# Search over biaxial strain in the (001) plane for a target minimum direct gap in Cu2HgSnSe4 (I-42m)

Below, the biaxial strain in the (001) plane is varied for Cu2HgSnSe4 (I-42m) until its minimum direct gap lies within 0.007 eV of 0.262 eV. The calculations were done in VASP 6.6.1 with HSE06. The structures used here are not relaxed with the same method. They were relaxed earlier with r2SCAN. Results can be looked up for the settings -1.2, 0, +1.2 and +2.4 %, but not for any intermediate setting.

The search begins with a run at 0 %. The result is 0.321 eV. This value is too high. With only one run we cannot tell in which direction to move, so we try +2.4 % next and get 0.203 eV. A straight line through the last two runs reaches the target at about +1.2 %. The nearest setting available is +1.2 %, which gives 0.260 eV. This meets the target within the tolerance. In total the search took three runs.

The following table gathers the runs discussed above and keeps the order in which they were made.

| strain (%) | minimum direct gap (eV) |
|---|---|
| 0 | 0.321 |
| 2.4 | 0.203 |
| 1.2 | 0.260 |